## Screening crystals that contain magnesium by band gap

The task was to find, among 8 crystals that contain magnesium, one whose band gap was 3.3 eV within 0.1 eV. Candidates were calculated one at a time with r2SCAN in GPAW 26.7.0.

The table below lists the mean nearest-neighbour distance of each candidate from earlier calculations.

| candidate | structure | mean nearest-neighbour distance (Å) |
|---|---|---|
| SrMgTeSe | R3m | 2.97 |
| MgH2 | Pa-3 | 1.96 |
| Mg3ZnO4 | Cmmm | 2.10 |
| MgHgTeSe | Pmm2 | 2.68 |
| CsMgAgSe2 | P-4m2 | 2.91 |
| MgCdTeSe | Pmm2 | 2.67 |
| NaLiMg2F6 | Amm2 | 2.01 |
| Mg2ZnCdS2O2 | Pm | 2.10 |

The choice was guided by earlier results for crystals that contain magnesium: a larger mean nearest-neighbour distance mostly went with a smaller band gap.

First, Mg2ZnCdS2O2 was calculated and gave 1.9 eV.

The value fell short of the target, so we moved to a smaller mean nearest-neighbour distance and took MgH2 (1.96 Å), which gave 3.2 eV.

This was the crystal being looked for, and the search ended there.